Screening crystals of space group P-4m2 that contain carbon for a chosen value of the maximum zone-centre phonon frequency without LO shift

Here the search runs over 11 crystals of space group P-4m2 that contain carbon, seeking a maximum zone-centre phonon frequency without LO shift of 707.4 cm⁻¹ within 5.0 cm⁻¹. We compute one candidate at a time, with PET-OMat-S in UPET 0.3.1.

From earlier calculations, the candidates have these values of mean nearest-neighbour distance:

\begin{tabular}{lr}
\hline
candidate & mean nearest-neighbour distance (Å) \\
\hline
HfTaC2 & 2.11 \\
Ca3Hf3Al2C2 & 2.49 \\
Mg2Co3Ni3C2 & 2.05 \\
TaSiC2 & 1.97 \\
Pb3C & 2.58 \\
Sc2Fe3Ru3C2 & 2.13 \\
Sr3Hf3Al2C2 & 2.55 \\
Si2GeC & 2.08 \\
NbSiC2 & 1.97 \\
Ti3V3Tl2C2 & 2.25 \\
Si3C & 2.07 \\
\hline
\end{tabular}

The choice is guided by what earlier results show for crystals of space group P-4m2 that contain carbon, namely that a larger mean nearest-neighbour distance mostly comes with a lower maximum zone-centre phonon frequency without LO shift.

For the first candidate, Si2GeC, the calculation gives 598.2 cm⁻¹.

The value is below the target, so we turn to a crystal with a smaller mean nearest-neighbour distance. For TaSiC2, at 1.97 Å, the result is 711.0 cm⁻¹.

This result is within the tolerance of the target value, so the search stops, having needed two runs.